This search targets a density of 7.35 g/cm³, within 0.01 g/cm³, for HfTi3C3N (R3m). The variable is the biaxial strain in the (0001) plane, and PET-OMat-S calculations in UPET 0.3.1 supply each value. We restrict the runs to -1.5, -1, -0.5 and 0 %, and no intermediate settings are computed.

Starting at -1.5 %, we find 7.40 g/cm³. The current result is too high, and stretching a crystal usually lowers its density. The next run therefore uses -0.5 % and yields 7.30 g/cm³. A straight line through the last two runs reaches the target at about -1.00 %. The nearest available setting is -1 %, and it gives 7.35 g/cm³. With this result inside the tolerance, the search concludes.